# Screening films with (100) faces by work function

Which of 12 films with (100) faces has a work function of 5.1 eV, within 0.1 eV? We calculated the work function one candidate at a time with PBE in VASP 6.6.1. For each candidate the mean nearest-neighbour distance is already known from earlier calculations:

```
candidate         crystal structure                    film  mean nearest-neighbour distance (Å)
Al5Co2Rh3(100)                 C2/m                  18.0 Å                               2.4903
SnPb2Bi3(100)                     –  9 Å, Pb at the surface                               3.1400
Mg3Zn2O5(100)                  C2/m                   4.4 Å                               1.9085
TaReSi4(100)                   C2/m                  15.8 Å                               2.5476
NiCu6(100)                     C2/m                   8.4 Å                               2.4939
Pd3Pt3Te2S4(100)                  –  9 Å, Te at the surface                               2.3661
CoIrRu(100)                    Imm2                   5.4 Å                               2.5056
CaTiBePb2(100)               P4/nmm                   4.5 Å                               2.7230
Ni2Pd(100)                     Immm                   6.6 Å                               2.4750
NbMo(100)                      Cmmm                  11.3 Å                               2.7129
InBi(100)                    P4/nmm                  19.9 Å                               3.1259
CaMg(100)                      Cmmm                   5.9 Å                               3.3367
```

Earlier results for films with (100) faces show that those with a larger mean nearest-neighbour distance mostly have a smaller work function, which guides the choice among these candidates. The search began with CaMg(100), with a result of 3.2 eV. Too low, so a smaller mean nearest-neighbour distance was needed next. Pd3Pt3Te2S4(100), with a mean nearest-neighbour distance of 2.3661 Å, yields 4.8 eV. The value is below the target, and the next candidate therefore has a smaller mean nearest-neighbour distance. For Mg3Zn2O5(100), with 1.9085 Å, the result is 5.1 eV. With this the target of 5.1 eV is met within the tolerance, and this crystal is the answer.